# Picking one of the crystals that contain tantalum by its mean nearest-neighbour distance

The task: among 10 crystals that contain tantalum, find one whose mean nearest-neighbour distance is 2.665 Å, within 0.030 Å. We run PBEsol in the unnamed code for one crystal at a time. The mean atomic mass is already known for every candidate. Here it is:

```
candidate	structure	mean atomic mass (u)
Ta5V3N8	Amm2	73
YTiTa2O8	C2	52
Ta2CrC3	Immm	75
Ta2NbPO10	Pmm2	46
TiTa4Mo5	P4/mmm	125
TaSbO4	I-4m2	61
BaTaS3	P6_3/mmc	83
TaMoN2	P6_3/mmc	76
Ti2TaW5	I4/mmm	149
TaBiO4	P2/c	76
```

We can lean on earlier results for crystals that contain tantalum. In those, crystals with a higher mean atomic mass mostly had a larger mean nearest-neighbour distance. The choice follows this trend.

The first candidate is Ta5V3N8. Its mean nearest-neighbour distance comes out as 2.127 Å. Too low. The next candidate should have a higher mean atomic mass. We choose TiTa4Mo5, whose mean atomic mass is 125 u, and get 2.753 Å. Too high. The next candidate should have a lower mean atomic mass. We choose BaTaS3, whose mean atomic mass is 83 u, and get 2.654 Å. The search is over after three runs: this crystal is the one we were looking for.